Tuning the density of NbN (I4_1md) by biaxial strain in the (001) plane

At which biaxial strain in the (001) plane does the density of NbN (I4_1md) come to 8.01 g/cm³, within 0.03 g/cm³? I used r2SCAN calculations in VASP to find out. I can only run the calculation at the following settings: -2.4, -1.2, 0, +1.2 and +2.4 %.

At 0 %, the first run gives 8.17 g/cm³. So far the value is too high. Since stretching a crystal usually lowers its density, I moved to +1.2 %, which gives 8.02 g/cm³. I accepted this value, since it lies within the tolerance, and made no further runs.